Finding the biaxial strain in the (010) plane that gives NiPd2PtSi4 (Pm) a chosen in-plane stress

This section looks for the biaxial strain in the (010) plane at which NiPd2PtSi4 (Pm) has an in-plane stress of -0.7 GPa. A deviation of 0.1 GPa is allowed. The calculations use SevenNet-0 in SevenNet 0.13.0. Runs are possible only at the following settings: -2, -1, +1 and +2 %.

The search begins at +1 %. Here the result is 0.7 GPa.

So far the result is too high. Since more stretching needs more tensile stress, the next setting should be -2 %. The run with -2 % gives -1.3 GPa.

Following a straight line through the last two points, the target lies near -1.1 %. The next run is therefore at -1 %. It gives -0.7 GPa.

This result is within the tolerance of the target. The search ends here.